Setting pressure so that Sr2MoO4 (I4/mmm) has the wanted mean nearest-neighbour distance

This search concerns Sr2MoO4 (I4/mmm): which pressure gives a mean nearest-neighbour distance of 2.085 Å, within 0.002 Å? Each run is a PBEsol calculation in VASP. The settings available for the runs are 0, 2, 4 and 8 GPa, and no others.

At 0 GPa, the first result is 2.119 Å. Our value is too high, and pressure usually brings the atoms closer together. The search therefore moves to 4 GPa, where we get 2.100 Å.

A linear estimate based on the last two runs gives 7.2 GPa. Next is 8 GPa, the closest available setting, with a result of 2.084 Å. The value lies within the tolerance of the target, so no further runs are needed.